Crystals that contain phosphorus screened for a target minimum direct gap

Target: minimum direct gap of 0.54 eV, within 0.07 eV, among 13 crystals that contain phosphorus. Method MS2, program GPAW 26.7.0, one candidate per run. The calculations used structures previously relaxed with PBEsol.

The candidates are listed with their known mean atomic masses:

| candidate | mean atomic mass (u) |
|---|---|
| AlGa2P3 (Cc) | 43.2 |
| In2AsP (Pm) | 83.9 |
| Ga3In3As4P2 (Pm) | 76.3 |
| Ga2AsP (C2/m) | 61.3 |
| AlIn2P3 (I-4m2) | 58.3 |
| Al3AsP2 (I-4m2) | 36.3 |
| Ga6AsP5 (P3m1) | 54.0 |
| Al2BP3 (P3m1) | 26.3 |
| GaB2P3 (I-4m2) | 30.7 |
| Al4SbAs2P (Pm) | 51.3 |
| Al3SbP2 (P3m1) | 44.1 |
| Ga3AsP2 (I-4m2) | 57.7 |
| In3SbP2 (I-4m2) | 88.0 |

Earlier results for crystals that contain phosphorus show that those with a higher mean atomic mass mostly have a smaller minimum direct gap. This trend, which holds for crystals that contain phosphorus, was used to guide the choice. First run, Ga6AsP5: minimum direct gap 1.76 eV. The value exceeds the target. A higher mean atomic mass is chosen, that of In3SbP2 (88.0 u), giving 0.27 eV. From a straight line through the latest two points, a mean atomic mass of about 81.8 u is expected. In2AsP (83.9 u) is calculated next: 0.44 eV. The target corresponds, by a straight line through the two latest results, to a mean atomic mass of about 81.5 u. Ga3In3As4P2 is closest at 76.3 u. It gives 0.49 eV. This result meets the target of 0.54 eV, so the crystal sought has been found, after four runs.